**Searching crystals that contain aluminium for a target effective electron mass**

The aim is to find, among 11 crystals that contain aluminium, one with an effective electron mass of 0.26 mₑ, to within 0.01 mₑ. Candidates are calculated one after another with PBEsol, using Quantum ESPRESSO 7.5.

Here are the minimum direct gaps of all candidates, taken from earlier calculations.

```json
[
  {"candidate": "Al2GaN3 (Cm)", "minimum direct gap (eV)": 3.27},
  {"candidate": "Al2GaP3 (P3m1)", "minimum direct gap (eV)": 2.02},
  {"candidate": "MgAlGaO4 (Imma)", "minimum direct gap (eV)": 3.92},
  {"candidate": "Al6Sb5As (Pm)", "minimum direct gap (eV)": 0.67},
  {"candidate": "YAl3O6 (R3)", "minimum direct gap (eV)": 5.01},
  {"candidate": "LaScAl2O6 (P4/mmm)", "minimum direct gap (eV)": 2.50},
  {"candidate": "Al2GaInP4 (Pm)", "minimum direct gap (eV)": 1.41},
  {"candidate": "AlGa2Sb3 (Imm2)", "minimum direct gap (eV)": 0.45},
  {"candidate": "Al3BiAs2 (Imm2)", "minimum direct gap (eV)": 0.58},
  {"candidate": "ScAl2InN4 (Pm)", "minimum direct gap (eV)": 2.31},
  {"candidate": "Al2BAsP2 (I-4m2)", "minimum direct gap (eV)": 0.67}
]
```

Among crystals that contain aluminium, a larger minimum direct gap has mostly gone with a larger effective electron mass in earlier results. The search uses this to pick candidates.

The search begins with MgAlGaO4, whose effective electron mass is 0.33 mₑ. The result is too high. We move to a crystal with a smaller minimum direct gap, Al2GaN3 (3.27 eV), which gives 0.26 mₑ. Since this lies within the tolerance, the search ends with this crystal.